The question addressed is which biaxial strain in the (010) plane gives Mg2Zn3O5 (Imm2) an in-plane stress of -6.338 GPa to within 0.600 GPa. The answer comes from a series of SevenNet-0 calculations in SevenNet 0.13.0. Calculations are limited to a fixed set of settings, namely -3, -1.5, +1.5 and +3 %.

The initial run is made at -1.5 % and returns -3.153 GPa.

It is known that more stretching needs more tensile stress. With the value so far too high, the workflow continues on the side this indicates and calculates -3 %, which yields -6.192 GPa.

With this, the target of -6.338 GPa is met within the tolerance, and no further runs are needed.